The target is a change in volume per atom of 0.82 %, with a tolerance of 0.20 %. The candidates are 11 point defects in crystals that contain nickel. The change in volume per atom comes from EAM calculations in LAMMPS 22 Jul 2025, one crystal at a time.

For each candidate, the distance to the site's neighbours is known from earlier calculations. The values follow.

| candidate | crystal structure | defect | mean distance to neighbours (Å) |
|---|---|---|---|
| FeNiPt2 | P4/mmm | Au-doped, cell of 32 atoms | 2.6895 |
| Ni2Cu3 | R-3m | 7.14% Pt | 2.5464 |
| FeNi6Pt | P4/mmm | Pd-doped, cell of 32 atoms | 2.5472 |
| Co5Ni4Pd | P3m1 | 25% Fe | 2.5255 |
| Fe3CoNi8 | Pmmm | 12.5% Al | 2.5847 |
| Fe3Ni13 | P-6m2 | Co-doped, cell of 48 atoms | 2.5023 |
| NiCu8Pt3 | Pmmm | 6.25% Co | 2.5365 |
| NiCu6Pt | P4/mmm | Fe-doped, cell of 32 atoms | 2.5334 |
| FeCo3Ni3Pt | P4mm | 8.33% Cu, −1.5% biaxial strain in the (001) plane | 2.5100 |
| Fe5Co4Ni | P4/mmm | 10% Cu | 2.4729 |
| Ni2Pt | P-3m1 | 25% Al | 2.7092 |

Within point defects in crystals that contain nickel, the change in volume per atom is mostly larger where the distance to the site's neighbours is larger. Earlier results show this trend. It guides which candidate comes next.

The search starts with FeCo3Ni3Pt with 8.33% Cu. The result is 0.11 %.

Below the target. The search turns to Fe-doped NiCu6Pt, whose distance to the site's neighbours is 2.5334 Å, a larger value. Its result is -0.17 %.

The result for Fe-doped NiCu6Pt moved away from the target, against the rule of thumb. The distance to the site's neighbours is not all that counts. To bring the value up, the next pick had a larger distance to the site's neighbours. It was Pd-doped FeNi6Pt, whose distance to the site's neighbours was 2.5472 Å, and the result was 0.74 %.

This crystal is the one sought. The search ends.